This search concerns AlP (zinc blende): which biaxial strain in the (001) plane brings its band gap to 1.32 eV, within 0.02 eV? Each run is a calculation with PBEsol in PySCF 2.15.1. The available settings are limited to -4.5, -3, -1.5 and 0 %, and no runs can be made at other values.

The search begins at 0 %, with a result of 1.46 eV. Since the first run was made at an extreme setting and returned a value that was too high, the search can continue in one direction only. The next run used -3 % and gave 1.18 eV. The last two runs, joined by a straight line, point to about -1.5 %. At -1.5 %, the nearest setting available, the result is 1.32 eV. This value meets the tolerance, and no further runs are needed.